## Searching films that contain sulfur for a given band gap

Among 11 films that contain sulfur, I looked for one with a band gap of 1.9 eV to within 0.1 eV, running PBEsol+D3(BJ) in SIESTA 5.4.2 on one candidate after the other. Earlier calculations give the mean nearest-neighbour distance for every candidate, listed below.

| candidate | crystal structure | film | mean nearest-neighbour distance (Å) |
|---|---|---|---|
| MgHgS2(11-20) | R3m | 8.1 Å | 2.4355 |
| Zn3SeS2(010) | Imm2 | 11.6 Å | 2.3136 |
| Zn3Cd2S5(11-20) | R3m | 3.9 Å | 2.3092 |
| In2S3(11-20) | R-3c | 6.6 Å | 2.5156 |
| Cd2HgS3(11-20) | P3m1 | 8.3 Å | 2.4720 |
| La3Ga3S2O7(100) | – | 8 Å, S at the surface | 2.0899 |
| CdZnS2(11-20) | P3m1 | 5.9 Å | 2.3452 |
| KBiS2(11-20) | R-3m | 4.2 Å | 2.6924 |
| HgS(110) | zinc blende | 12.5 Å | 2.4918 |
| CdS(11-20) | wurtzite | 8.3 Å | 2.4696 |
| CaSO4(110) | F-43m | 6.0 Å | 1.6204 |

The choice follows a trend seen in earlier results for films that contain sulfur: those with a larger mean nearest-neighbour distance mostly have a smaller band gap.

For CdZnS2(11-20), the first candidate, the result is 2.5 eV. The result is above the target, so I moved to a crystal with a larger mean nearest-neighbour distance, namely Cd2HgS3(11-20) at 2.4720 Å. It gives 1.5 eV. A straight line through the last two results puts the target at a mean nearest-neighbour distance of about 2.4213 Å. Of the remaining candidates, MgHgS2(11-20) comes closest with 2.4355 Å, and it gives 1.9 eV. With this result inside the tolerance, the search is complete after three runs.